For WMo2 (Fmmm), we look for the strain along [001] under uniaxial stress at which the density comes to 13.476 g/cm³, within 0.010 g/cm³. Each run is a calculation with PBEsol in VASP. Calculations are available only at the following settings: -2, -1, 0, +1 and +2 %.

A first run at 0 % yields 13.434 g/cm³.

The value so far is too low. Since stretching a crystal usually lowers its density, the next setting should lie on the side this indicates, so we try -1 %. It gives 13.483 g/cm³. The search therefore ends after two runs, since the result is within the tolerance.